The minimum direct gap of 9 crystals with the cubic perovskite structure that contain oxygen is calculated one candidate at a time, with PBE in PySCF, until one reaches 2.43 eV within 0.05 eV. Geometries come from a prior relaxation with PBEsol. The following table gives the known mean atomic mass of each candidate.

| candidate | mean atomic mass (u) |
|---|---|
| HfPbO3 | 86.74 |
| BaTiO3 | 46.64 |
| BaSnO3 | 60.81 |
| SrHfO3 | 62.82 |
| SrTiO3 | 36.70 |
| PbZrO3 | 69.28 |
| ZrSnO3 | 51.59 |
| ScBiO3 | 60.39 |
| SnPbO3 | 74.78 |

Among crystals with the cubic perovskite structure that contain oxygen, those with a higher mean atomic mass have mostly had a larger minimum direct gap in earlier results, and the search uses this.

1. First candidate: SnPbO3. Its minimum direct gap comes out as 2.21 eV.
2. The result lies below the target, so HfPbO3 is tried next, as its mean atomic mass is higher (86.74 u). It gives 2.41 eV.

That is close enough to the target, and this crystal is the one looked for.